# The biaxial strain in the (001) plane required for a given band gap of Na3SbSe4 (I-43m)

For Na3SbSe4 (I-43m), the biaxial strain in the (001) plane is sought at which the band gap equals 1.82 eV, within 0.01 eV. Calculations with HSE06, carried out in the unnamed code, provide the answer. Before these calculations, the structures were relaxed with a different method, PBE. Only the settings -2.4, -1.2, 0, +1.2 and +2.4 % are accessible to calculation.

The first run, at 0 %, gives 1.86 eV. The value exceeds the target. One run alone does not indicate the direction of change, so a further run follows at +1.2 %, giving 1.88 eV. Drawing a straight line through the two most recent results, one expects the target at roughly -2.4 %. At -2.4 %, the nearest setting to this, the value is 1.75 eV. The runs at -2.4 % and 0 % enclose the target. At -1.2 %, lying between these settings, the value is 1.80 eV. The search ends without a setting that satisfies the tolerance. The closest result, 1.80 eV, belongs to -1.2 %. The target of 1.82 eV lies between the results for -1.2 % and 0 %, and a straight line between them meets it at about -0.8 %.